The question addressed was at what biaxial strain in the (001) plane the volume per atom of TaNbRu2 (P4/mmm) would be 15.579 Å³, with a tolerance of 0.020 Å³. It was answered by a series of PBE calculations in VASP. No settings other than -3.6, -2.4, -1.2 and 0 % could be used for the runs.

Starting at -2.4 %, the calculation gave a value of 15.762 Å³. The current value was too high, and because stretching a crystal usually gives it more volume, the search turned to the side this implied. At -3.6 % the result was 15.572 Å³. This value satisfied the tolerance set for the target, and the search finished after two runs in total.